Which strain along [100] under uniaxial stress gives NiGe (Pnma) a transverse strain of -0.753 %, within 0.080 %? Runs with CHGNet 0.3.0 in the chgnet package are used to find it. Runs are available only at -1.6, -0.8, +0.8 and +1.6 %.

The first setting is -0.8 %. It gives 0.390 %. So far the result is too high. Because a crystal that is stretched in one direction usually shrinks across it, the search moved to +0.8 %. That run gave -0.369 %. A straight line through the last two results meets the target near +1.61 %. The run at +1.6 % gives -0.715 %. The target of -0.753 % is reached within the tolerance. The search ends here after three runs.